Which of 8 crystals that contain gallium has an effective hole mass of 1.48 mₑ, to within 0.04 mₑ? To answer this, candidates are calculated one after another with r2SCAN, using GPAW. Before the present calculations, LDA had been used to relax the crystal structures. Earlier calculations provide the minimum direct gap for every candidate, as set out in the following table.

| candidate | minimum direct gap (eV) |
|---|---|
| Al4GaP5 (Imm2) | 1.93 |
| AlGaO3 (R3c) | 5.08 |
| AlGa2InS6 (R3) | 1.92 |
| Ga2AsP (Pmn2_1) | 1.69 |
| Ga4Sb2AsP (I-4) | 1.24 |
| LuAlGa2S6 (R3) | 1.67 |
| Ga5InAs3P3 (P3m1) | 0.68 |
| ScAlGa2S6 (R3) | 1.56 |

For crystals that contain gallium, a larger minimum direct gap has mostly been accompanied by a larger effective hole mass in earlier results. This relation is used to direct the search.

The search started from Ga5InAs3P3, for which the calculated effective hole mass is 0.28 mₑ. Since the value falls short of the target, the next candidate was chosen with a larger minimum direct gap. This is AlGaO3, at 5.08 eV, and the result was 1.50 mₑ. This crystal meets the requirement, and the search is accordingly closed.